## On the choice of pressure that gives Li2Se (antifluorite) a desired volume per atom

This section follows a search for the pressure that gives Li2Se (antifluorite) a volume per atom of 14.84 Å³, within 0.10 Å³, the volume per atom being calculated with PBEsol in VASP. The search is confined to the settings 0, 2, 4, 6 and 8 GPa, since these are the only ones at which a run can be made.

Starting at 0 GPa, one obtains 17.52 Å³. It is known that pressure lowers the volume per atom. With the current value too high, this fixes the side on which the search must continue, and the run with 2 GPa returned 16.65 Å³. A linear estimate from the last two results places the target at about 6.2 GPa, so the next run is made at 6 GPa, the closest setting available, and gives 15.37 Å³. A straight line through the last two runs reaches the target at about 7.7 GPa. The nearest available setting is 8 GPa, which gives 14.88 Å³. That is close enough to 14.84 Å³, so no further run is needed.